**Search for a target substitution energy among gallium-doped crystals that contain tungsten**

The search seeks, among 10 gallium-doped crystals that contain tungsten, one with a substitution energy of 0.491 eV to within 0.070 eV, calculating each candidate in turn with r2SCAN in the unnamed plane-wave code.

For each candidate, the distance to the site's neighbours from earlier calculations is as follows.

| candidate | crystal structure | defect | mean distance to neighbours (Å) |
|---|---|---|---|
| WSiGe | Cm | Ga-doped, cell of 45 atoms | 2.676 |
| WSiC2 | R3m | Ga-doped, cell of 28 atoms | 2.063 |
| WMo2Si6 | C222 | Ga-doped, cell of 36 atoms | 2.639 |
| WMoSi2C4 | P3m1 | Ga-doped, cell of 32 atoms | 2.016 |
| W3MoSi8 | Cmmm | Ga-doped, cell of 36 atoms | 2.641 |
| W2B | I4/mcm | Ga-doped, cell of 24 atoms | 2.480 |
| CrAl10W | P312 | Ga-doped, cell of 36 atoms | 2.778 |
| WMoSi2Ge2 | Cmmm | Ga-doped, cell of 36 atoms | 2.672 |
| TaW3Si8 | I4/mmm | Ga-doped, cell of 24 atoms | 2.655 |
| WSi2 | P6_222 | Ga-doped, cell of 27 atoms | 2.643 |

The choice is guided by earlier results for gallium-doped crystals that contain tungsten, in which the substitution energy is mostly lower where the distance to the site's neighbours is larger.

1. The first candidate, Ga-doped WMoSi2C4, gives a substitution energy of 1.564 eV.
2. Too high, so the search turns to a larger distance to the site's neighbours, choosing Ga-doped W2B (2.480 Å), which gives 2.373 eV.
3. The result for Ga-doped W2B moved away from the target, against the rule of thumb, so distance to the site's neighbours is not the only factor. To lower the result, Ga-doped CrAl10W, with a larger distance to the site's neighbours of 2.778 Å, is calculated next: 0.486 eV.

This crystal meets the criterion, and the search concludes after three runs.